Question: which of 10 crystals that contain strontium reaches a volume per atom of 20.5 Å³, within 0.4 Å³? I answer it one calculation at a time, with PBE in VASP. The mean atomic mass is known in advance for all candidates:

```
candidate            mean atomic mass (u)
Ba2SrBiP (P4/mmm)                     120
Sr3ZnPtO6 (R-3c)                       56
Ba2SrTi2SnO9 (Cmmm)                    48
Sr2MnSnO6 (P-3m1)                      44
SrTiRu2Si2 (P4mm)                      66
Ba2SrO3 (P-3m1)                        68
SrHoNiAs2 (Cmc2_1)                     92
Sr2Zr2S3O3 (Pmmm)                      50
SrTi2PbO6 (P4/mmm)                     49
Sr3CdFe2O6 (C2/m)                      49
```

Among crystals that contain strontium, a higher mean atomic mass has mostly gone with a larger volume per atom in earlier results. This guides my choice. First candidate: Sr2MnSnO6. Result: 14.6 Å³. That is below the target. Next is SrTiRu2Si2, with a higher mean atomic mass of 66 u. Result: 20.3 Å³. So this is the one, and I stop here.